**Finding the right biaxial strain in the (0001) plane for a target volume per atom of Mn3Co4 (R-3m)**

For Mn3Co4 (R-3m), which biaxial strain in the (0001) plane brings the volume per atom to 10.13 Å³, give or take 0.02 Å³? We find out by running PET-OMat-S in UPET 0.3.1. Calculations can be done at -3, -2, -1 and 0 % and at no other settings.

At 0 %, the first result is 10.30 Å³.

The current value is too high. From physics, stretching a crystal usually gives it more volume, so the search moves on to -2 %. The result is 9.97 Å³.

The last two runs, joined by a straight line, point to roughly -1.0 %. We take -1 %, the nearest option, which gives 10.13 Å³.

This is within the tolerance, and no further runs are needed.